**Selection of a crystal with a required Debye temperature from crystals that contain indium**

Which of 11 crystals that contain indium has a Debye temperature of 235 K, to within 20 K? Candidates are calculated one after another with PET-OMat-S+D3(BJ) in UPET.

Each candidate is listed below with its previously known mean atomic mass.

| candidate | structure | mean atomic mass (u) |
|---|---|---|
| In5AsP4 | Imm2 | 77 |
| TaInC2 | P6_3mc | 80 |
| Hf2InPt2Sb | I-42d | 164 |
| Sc2Al2InN5 | R-3m | 33 |
| In2GeTe | I-42d | 107 |
| Sc2Ga3InN6 | P3m1 | 41 |
| InN | wurtzite | 64 |
| Ga2InSb3 | C222 | 103 |
| YScIn2N4 | R3m | 52 |
| AlGa4InSb6 | R3 | 96 |
| In4B3P7 | Cm | 51 |

The search is guided by earlier results for crystals that contain indium: in these, a higher mean atomic mass is mostly accompanied by a lower Debye temperature.

The first candidate is InN, whose Debye temperature comes out as 383 K. With the value too high, AlGa4InSb6 is chosen next for its higher mean atomic mass of 96 u. The calculation returns 233 K. This lies within the tolerance around the target of 235 K, so this crystal is the one sought. The search required two runs.